## Volume per atom of Mn2FeCo (F-43m) as a function of biaxial strain in the (111) plane

Task: find the biaxial strain in the (111) plane at which Mn2FeCo (F-43m) has a volume per atom of 10.888 Å³, give or take 0.040 Å³. Each run uses MACE-MPA-0 in MACE 0.3.16. We can only run the calculations at -2, -1, 0, +1 and +2 %.

At 0 %, the starting point, the value is 11.117 Å³. So far the value is too high. Since stretching a crystal usually gives it more volume, the search moves to -1 %. The result is 10.893 Å³. That is close enough to 10.888 Å³. The search stops after two runs.